The task: find the biaxial strain in the (0001) plane that gives WO3 (P6/mmm) a density of 6.430 g/cm³, within 0.009 g/cm³. We calculate with LDA in SIESTA 5.4.2. We can run the calculation only at 0, +0.5, +1 and +1.5 %.

Run one uses 0 % and yields 6.546 g/cm³. Our current result is too high. Because stretching a crystal usually lowers its density, we choose +1 % next. That run gives 6.425 g/cm³. This meets the target of 6.430 g/cm³. The search ends. We interpolate between the runs. Exactly 6.430 g/cm³ comes at about +0.959 %.